### Control of the density of FeCo (Cmm2) by biaxial strain in the (010) plane

The aim was to find the biaxial strain in the (010) plane that brings the density of FeCo (Cmm2) to 8.33 g/cm³, within 0.02 g/cm³. The calculations used PBEsol in VASP. Only the settings 0, +1.5, +3 and +4.5 % can be computed.

The first run, at 0 %, gave 8.77 g/cm³. So far the result is too high. It is known that stretching a crystal usually lowers its density. The search therefore moves to +3 %. There the value is 8.47 g/cm³. Drawing a straight line through the last two results gives about +4.4 % for the target. The closest setting available, +4.5 %, gave 8.33 g/cm³. This meets the tolerance. In total, the search required three runs.